The task was to find, among 16 crystals of three elements, one whose minimum direct gap was 4.620 eV within 0.200 eV. Candidates were calculated one at a time with LDA in CP2K. The formation energy of each candidate was known from earlier calculations:

```
candidate         structure  formation energy (eV/atom)
RbCaBr3    cubic perovskite                      -2.275
Ga4Se3S                  Cm                      -0.613
Cs2HgF4              I4/mmm                      -2.370
GaAlSb2                  Cm                      -0.162
ZnCN2                 I-42d                      -0.266
As2Te2S                 R3m                      -0.055
CdPbI4                 P3m1                      -0.946
NaTlO2                 R-3m                      -1.283
Ga4As3P                  Pc                      -0.350
NaMgSb               P4/nmm                      -0.516
SiGe2C3                P3m1                       0.177
MoSeS                P6_3mc                      -0.891
Mg4Se3S               Pm-3m                      -1.280
TiGeO4                F-43m                      -2.502
Na3I2Br              P4/mmm                      -1.515
In2IBr                 Amm2                      -0.808
```

Among crystals of three elements, earlier results had shown that the minimum direct gap was mostly smaller where the formation energy was higher. We used this to pick candidates.

First, Ga4Se3S was calculated and gave 0.909 eV. To bring the value up, we picked TiGeO4, with a lower formation energy of -2.502 eV/atom, and obtained 4.557 eV. This was the crystal the search had been looking for, found after two runs.